Calculations with PET-MAD-S 1.6 in UPET 0.3.1 were used to find the biaxial strain in the (0001) plane giving LiAlO2 (R-3m) a strain normal to the plane of −0.18 %, within 0.04 %. No runs were possible between or beyond the listed settings, which were -2.4, -1.2, +1.2 and +2.4 %.

The run at −2.4 % came first and gave 0.38 %.

The result up to this point was too high, and a crystal that is stretched in a plane usually gets thinner across it. The search therefore went on with +1.2 %, which gave −0.18 %.

The result fell within the tolerance, and no further runs were needed.